Which number of layers gives GaS (P6_3/mmc) a band gap of 2.80 eV, within 0.04 eV? Runs with HSE06@PBE in GPAW settle it. Atomic positions and cells were first relaxed with PBE+D3(BJ). Runs are possible only at the following settings: 1, 2, 3 and 4 layers.

A run at 3 layers yields 2.60 eV.

The result is too low, and a single run cannot tell which way to move. At 2 layers it is 2.82 eV. Close enough to the target. Search finished after two runs.